For Ba2TiTaO6 (P4/mmm), the biaxial strain in the (100) plane was sought at which the in-plane stress equalled -3.09 GPa to within 0.70 GPa. All runs used PBE in Quantum ESPRESSO. The available runs covered -2, -1, +1 and +2 %, and nothing in between or beyond.

A first calculation at +2 % returned 5.92 GPa. The last result was too high. The next setting, -1 %, was chosen on the side indicated by the fact that more stretching needs more tensile stress. It gave -3.55 GPa. That value lay within the tolerance, and the search was closed. An interpolation between the runs put exactly -3.09 GPa at approximately -0.85 %.